# Tuning the lattice parameter a of MgSe (rock salt) through the share of Se replaced by Te

To find where the lattice parameter a of MgSe (rock salt) equals 5.631 Å within 0.020 Å, we vary the share of Se replaced by Te and calculate each setting with PBEsol in SIESTA 5.4.2. We compute this quantity only at 0, 25, 50, 75 and 100 %.

The first run, at 75 %, gives 5.842 Å. This is too high, and a single run does not show which way to go, so we add a second run at 25 %, which gives 5.617 Å.

This run satisfies the tolerance and completes the search. An interpolation between the calculated points reaches 5.631 Å exactly at about 28.1 %.